To identify a crystal with a density of states near the Fermi level of 0.499 states/eV per atom (tolerance 0.030 states/eV per atom) among 14 crystals of two elements, PBE calculations were run in ABINIT 10.8.3 for one candidate at a time. All crystal structures had been relaxed with r2SCAN before these calculations. The mean atomic mass was already known for every candidate and is listed below.

```
candidate,mean atomic mass (u)
NbAg (P4/mmm),100
TiCd (R-3m),80
NbAg (CsCl type),100
YB6 (Pm-3m),22
TiAu (P4/nmm),122
SiC (NiAs type),20
ScBe5 (P6/mmm),15
TiAg (P4/nmm),78
OsB2 (Pmmn),71
PbP (P4/mmm),119
Si3Sn (Pmma),51
CdTe (rock salt),120
NbHg (Pmma),147
WN (WC type),99
```

Candidates were selected using the trend found earlier for crystals of two elements: a higher mean atomic mass mostly came with a higher density of states near the Fermi level.

The search began with PbP, which gave 0.558 states/eV per atom. The value was above the target. A crystal with a lower mean atomic mass, NbAg (P4/mmm) at 100 u, was calculated next and yielded 0.938 states/eV per atom. The rule of thumb failed for NbAg (P4/mmm), whose result lay further from the target. The mean atomic mass alone was therefore not decisive, and the search went on. As the last result was too high, the search moved to a lower mean atomic mass and took YB6 (22 u), giving 0.122 states/eV per atom. A straight line through the last two results placed the target at a mean atomic mass of about 58 u. Of the remaining candidates, Si3Sn came closest (51 u) and gave 0.119 states/eV per atom. The result of Si3Sn did not follow the expected trend and moved away from the target. This indicated that the mean atomic mass did not account for everything, and the search proceeded. Since the value fell short of the target, the next candidate had a higher mean atomic mass. This was WN (99 u), which gave 0.510 states/eV per atom. This matched the target of 0.499 states/eV per atom within the tolerance, so this crystal was the one being looked for.